A surface energy of 1.007 J/m², to within 0.030 J/m², is sought among 10 films that contain magnesium. Each candidate in turn is calculated with SevenNet-l3i5 in SevenNet 0.13.0.

For each candidate, the mean nearest-neighbour distance is already known from previous calculations and is tabulated below.

| candidate | crystal structure | film | mean nearest-neighbour distance (Å) |
|---|---|---|---|
| MgRuN2(11-20) | R3m | 9.8 Å | 1.902 |
| LiMgPtSn(110) | F-43m | 4.5 Å | 2.717 |
| LiMg2Ag(110) | Heusler | 4.7 Å | 2.840 |
| MgTiO3(0001) | R-3 | 4.7 Å | 1.844 |
| Mg2TeS(010) | Cm | 6.5 Å | 2.510 |
| BaMgC2O6(11-20) | R-3m | 7.5 Å | 1.511 |
| MgZnF4(100) | Cmmm | 6.7 Å | 1.984 |
| MgSnPb4S6(110) | P2/m | 10.8 Å | 2.705 |
| MgF2(110) | rutile | 9.8 Å | 1.973 |
| SrMgO2(001) | Pnma | 16.3 Å | 2.142 |

Earlier results for films that contain magnesium show that those with a larger mean nearest-neighbour distance mostly have a lower surface energy. This trend, which holds for films that contain magnesium, guides the choice of candidates.

The search starts with LiMgPtSn(110), which gives 0.609 J/m². This is too low, so the next candidate has a smaller mean nearest-neighbour distance: SrMgO2(001), with 2.142 Å. It gives 0.987 J/m². This crystal matches the target within the tolerance and is the one sought.